In this section, 13 crystals that contain arsenic were searched for one with a mean nearest-neighbour distance of 2.054 Å to within 0.020 Å. The runs were made one after another with LDA in SIESTA. For every candidate, the mean atomic mass had been known beforehand. The values are given below.

| candidate | mean atomic mass (u) |
|---|---|
| NaFeAs (P4/nmm) | 51 |
| In4As3P (Cm) | 89 |
| AlInSbAs (P3m1) | 85 |
| InAs (wurtzite) | 95 |
| Ga3AsN2 (I-4m2) | 52 |
| GaIn2Sb2As (Imm2) | 103 |
| Cd6As3P (R-3m) | 93 |
| In4SbAs3 (Pmm2) | 101 |
| CuIrAs2I2 (P2_1/c) | 110 |
| Ga7As3N4 (R3m) | 55 |
| KCuAs (P6_3/mmc) | 59 |
| Al4AsP3 (P3m1) | 34 |
| Al2SbAs (P3m1) | 63 |

Among crystals that contain arsenic, a higher mean atomic mass had mostly gone with a larger mean nearest-neighbour distance in earlier results. The choice of candidates followed this trend.

1. Starting with CuIrAs2I2, the calculation gave 2.536 Å.
2. This was too high, so a crystal with a lower mean atomic mass was taken next: Ga3AsN2, whose mean atomic mass was 52 u. It gave 2.057 Å.

This crystal matched the target, and the search was complete after two runs.